## Biaxial strain in the (0001) plane required for a target density in K2Zn2CO (P-6m2)

For K2Zn2CO (P-6m2), the biaxial strain in the (0001) plane that gives a density of 3.57 g/cm³ within 0.01 g/cm³ is determined with AM05, using VASP. Calculations can be carried out at -1, 0, +1 and +2 % and at no other settings.

At 0 %, a value of 3.52 g/cm³ is obtained in the first run.

The value obtained so far is too low. Since stretching a crystal usually lowers its density, −1 % was run next, and 3.57 g/cm³ was obtained.

The result is close enough to 3.57 g/cm³, so the search is ended. In total, two runs were made.